Finding the thickness of a film with (110) faces that gives ScAlN2 (P4/mmm) a target band gap

At which thickness of a film with (110) faces does the band gap of ScAlN2 (P4/mmm) reach 1.21 eV, within 0.01 eV? This is answered here by calculations with WC in FLEUR. All geometries had been relaxed with LDA prior to the calculations reported here. For reference, the available settings are 6.4, 8.5, 10.7 and 12.8 Å, and no others.

At 8.5 Å, the first calculation yields 1.25 eV. This is too high. One run does not show which way to go, so a second run is made at 10.7 Å. It gives 1.21 eV. That is close enough to the target of 1.21 eV, and the search stops here.